The question addressed was which of 12 films that contain magnesium would have an ionisation energy of 5.362 eV with a tolerance of 0.100 eV. Calculations with HSE03 in VASP 6.6.1 were performed on one candidate at a time. Structural relaxation had been carried out separately, with PBEsol, prior to these calculations.

For each candidate, the band gap obtained in earlier calculations is listed in the table that follows.

```
candidate	crystal structure	film	band gap (eV)
MgHg2SeS2(100)	I-4m2	6.3 Å	1.71
MgTi2GeO6(0001)	–	9 Å, Ge at the surface	3.32
MgGeN2(100)	Pna2_1	13.8 Å	2.37
MgZnHgTe3(100)	Imm2	11.2 Å	1.80
SrMgTi2O6(0001)	–	9 Å, Sr at the surface	3.15
MgZn3O4(11-20)	P3m1	8.1 Å	3.07
Mg2BrCl3(11-20)	P-6m2	10.8 Å	4.00
MgZnO2(110)	P4/mmm	6.4 Å	2.54
MgTi2SnO6(0001)	–	9 Å, Sn at the surface	3.77
MgO(10-10)	wurtzite	14.3 Å	4.12
YbMg2Sb2(0001)	P-3m1	14.8 Å	1.53
Mg2SeS(11-20)	R-3m	9.4 Å	1.76
```

The choice of candidates was guided by earlier results for films that contain magnesium, in which the ionisation energy was mostly higher where the band gap was larger. Starting with Mg2BrCl3(11-20), the calculation gave 7.330 eV. To lower the result, a candidate with a smaller band gap was selected, namely MgGeN2(100) (2.37 eV). It gave 5.487 eV. The value lay above the target, so the search moved to a smaller band gap. For Mg2SeS(11-20), with 1.76 eV, the calculation gave 5.300 eV. This crystal satisfied the requirement of 5.362 eV, and the search closed after three runs.